The target is a minimum direct gap of 1.40 eV for GaInS3 (C2/m), to within 0.01 eV. Runs with r2SCAN in GPAW 26.7.0 at different values of the biaxial strain in the (001) plane are used to locate it. The calculations are restricted to the following settings: -0.5, 0, +0.5 and +1 %.

The first run, at 0 %, gives 1.34 eV. The value is below the target. Since one run alone does not indicate the direction, we try +1 %, which gives 1.21 eV. From a straight line through the latest two values, the target falls at roughly −0.46 %. Running the nearest setting, −0.5 %, gives 1.39 eV. The result is close enough to the target of 1.40 eV, and the search stops after three runs.